This entry determines the biaxial strain in the (110) plane at which CaLi2ZrAs4 (P4mm) attains a density of 4.756 g/cm³, within a tolerance of 0.007 g/cm³. The calculations use LAK and were run in VASP 6.6.1. It should be understood that results can be obtained solely at -0.75, 0, +0.75 and +1.5 %.

The initial run is made at +1.5 %. It gives 4.617 g/cm³. The value obtained so far is too low. Since stretching a crystal usually lowers its density, the next run is made at +0.75 %, which gives 4.668 g/cm³.

According to a straight line through the last two points, the target lies at about −0.54 %. Of the available settings, −0.75 % is nearest. It yields 4.761 g/cm³. It agrees with the target of 4.756 g/cm³ within the tolerance, which concludes the search.